At which biaxial strain in the (001) plane does the minimum direct gap of Sr2TiSnO6 (I4/m) reach 2.93 eV, within 0.02 eV? Calculations with PBE in VASP answer this question. At present, runs can be set up at -2.4, -1.2, 0, +1.2 and +2.4 % only.

Starting at -2.4 %, the calculation yields 3.05 eV. A value that is too high, from a first run at an extreme setting, leaves settings on one side only. Next in line was -1.2 %, which gave 2.94 eV. After two runs, the setting -1.2 % gives 2.94 eV, which meets the target.